A crystal is sought among 10 crystals that contain silicon whose density of states at the Fermi level lies within 0.01 states/eV per atom of 0.59 states/eV per atom. The candidates are calculated in turn with revPBE, run in SIESTA.

The mean atomic mass of each candidate is known beforehand. The values are:

```
candidate          mean atomic mass (u)
NiSi2 (fluorite)                   38.3
MoSi2 (I4/mmm)                     50.7
NiIrSi (P6_3/mmc)                  93.0
CoNiSi (P6_3/mmc)                  48.6
TiSi (rock salt)                   38.0
SiGe (rock salt)                   50.4
NiPdSi (P6_3/mmc)                  64.4
MoSi2 (fluorite)                   50.7
SiSn (NiAs type)                   73.4
MoSi2 (P6/mmm)                     50.7
```

Among crystals that contain silicon, earlier results show a common trend: the higher the mean atomic mass, the higher the density of states at the Fermi level, in most cases. This trend directs the search. For MoSi2 (P6/mmm), chosen first, the result is 0.50 states/eV per atom. Since the value falls short of the target, we turn to a crystal with a higher mean atomic mass, SiSn (73.4 u). Its result is 0.54 states/eV per atom. This is too low, so a crystal with a higher mean atomic mass is taken next: NiIrSi, with 93.0 u. It gives 0.59 states/eV per atom. With a result this close to 0.59 states/eV per atom, this crystal is the one looked for, and the search is complete.